The question addressed here is at which biaxial strain in the (0001) plane the band gap of BN (P-6m2) reaches 4.19 eV, within 0.01 eV, and it is answered by LDA calculations in SIESTA. Calculations are available only at -0.8, 0, +0.8 and +1.6 %, so the answer can be given only in terms of these settings.

The first setting tried is 0 %, which gives 4.15 eV. This value is below the target, and to find out which way to proceed a second run is made at +0.8 %, which gives 4.09 eV.

A straight line through the last two runs reaches the target at about -0.53 %. The nearest available setting is -0.8 %, which gives 4.19 eV. The result is thus within the tolerance, which concludes the search after three runs.